# Finding the pressure that gives Ti2In3Au3 (Amm2) a chosen lattice parameter a

This section looks for the pressure at which Ti2In3Au3 (Amm2) has a lattice parameter a of 4.6994 Å. A deviation of 0.0030 Å is allowed. The calculations use PBEsol in VASP 6.6.1. The calculations can only be done at 0, 1.5, 3, 4.5 and 6 GPa.

I started at 3 GPa. This gives 4.6932 Å. So far the result is too low. Since pressure usually shortens the lattice parameters, the next setting should be 0 GPa. The run with 0 GPa gives 4.7226 Å. The target lies between the results at 0 GPa and 3 GPa. So the next run is at 1.5 GPa, between them. It gives 4.7080 Å. The target of 4.6994 Å cannot be met with the available settings. It lies between the results of the neighbours 1.5 GPa and 3 GPa. Both results are outside the tolerance. The nearest is 3 GPa, at 4.6932 Å. The target would be reached at about 2.4 GPa on a straight line between them.